I want the biaxial strain in the (110) plane at which Sr3ZrHf2O9 (P4/mmm) has a density of 6.70 g/cm³, to within 0.01 g/cm³. The runs are MACE-MPA-0 calculations in MACE. The settings available to me are -2.25, -1.5, -0.75 and 0 %, and no others.

First run at 0 %: 6.58 g/cm³. The last result is too low, and stretching a crystal usually lowers its density. I therefore chose −0.75 % as the next setting. Result: 6.64 g/cm³. Taking the last two points as a straight line puts the target at roughly −1.50 %, so I go to −1.5 %, the nearest setting. It gives 6.71 g/cm³. The result matches the target of 6.70 g/cm³ closely enough, so I end the search.